**Effect of biaxial strain in the (001) plane on the band gap of HfO2 (Pnma), with a target value in view**

I search for the biaxial strain in the (001) plane that brings the band gap of HfO2 (Pnma) to 3.094 eV ± 0.010 eV, calculating with LDA in SIESTA. Runs are available at -2.4, -1.2, 0, +1.2 and +2.4 % and at no other settings.

Run one, at 0 %: 3.184 eV. That is too high, and one run does not show which way to go, so I try +1.2 %. It gives 3.232 eV.

Drawing a straight line through the last two results puts the target near -2.3 %. At -2.4 %, the nearest setting, I obtain 3.096 eV. That is within the tolerance, so the search ends here.